### Finding a target effective electron mass among crystals that contain aluminium

Which of 12 crystals that contain aluminium has an effective electron mass of 0.61 mₑ, within 0.02 mₑ? The effective electron mass is calculated with LDA in GPAW, one candidate at a time. Structures used here were relaxed beforehand with PBE. The minimum direct gap of each candidate is known from earlier calculations, as listed below.

| candidate | structure | minimum direct gap (eV) |
|---|---|---|
| AlGa5P6 | P3m1 | 1.25 |
| AlGa2N3 | P3m1 | 2.32 |
| ScAlGa2N4 | P3m1 | 2.43 |
| CaLiAlF6 | P-31c | 7.33 |
| AlGaInP3 | Imm2 | 1.19 |
| Al2Ga2AsP3 | Cm | 1.10 |
| AlBi3O6 | R3 | 2.44 |
| AlBSbAs | R3m | 1.05 |
| AlGa2InO6 | Cm | 1.54 |
| Sc2AlGaO6 | R3 | 4.39 |
| YAl2InN4 | Pmm2 | 0.46 |
| Al4Sb3As | P-4m2 | 0.78 |

Among crystals that contain aluminium, earlier results show that a larger minimum direct gap mostly goes with a larger effective electron mass, and the choice follows this.

For ScAlGa2N4, the first candidate, the effective electron mass is 0.24 mₑ.

With the value too low, Sc2AlGaO6 is tried next for its larger minimum direct gap of 4.39 eV. Result: 0.61 mₑ.

The search ends here, after two runs: this crystal meets the target, 0.61 mₑ.